This entry records a search for the biaxial strain in the (0001) plane at which MgSiAs2 (R-3m) attains a volume per atom of 19.467 Å³ to within 0.040 Å³, using rSCAN in VASP. Calculations for this entry are available only at 0, +1, +2 and +3 %.

The first run, at 0 %, gives 18.740 Å³. So far the result is too low. It is known that stretching a crystal usually gives it more volume, so +1 % is the natural next step, and it gives 19.003 Å³. Taking a straight line through the previous two runs, the target falls at about +2.8 %, and the closest setting that can be used, +3 %, produces 19.454 Å³. The value is close enough to the target of 19.467 Å³, which ends the search after three runs.